Using SIESTA with PBEsol, we search for the biaxial strain in the (001) plane that gives CsF (rock salt) a mean nearest-neighbour distance of 2.930 Å, accepting any result within 0.004 Å of this value. Runs are available at -3, -2, -1 and 0 % and at no other setting.

At -3 %, the starting point of the search, the result is 2.870 Å. As the current result is too low and stretching a crystal usually moves its atoms apart, the search continues on the side this indicates, with -1 %. That run gives 2.929 Å. Since this falls inside the tolerance, the search ends, after two runs in total.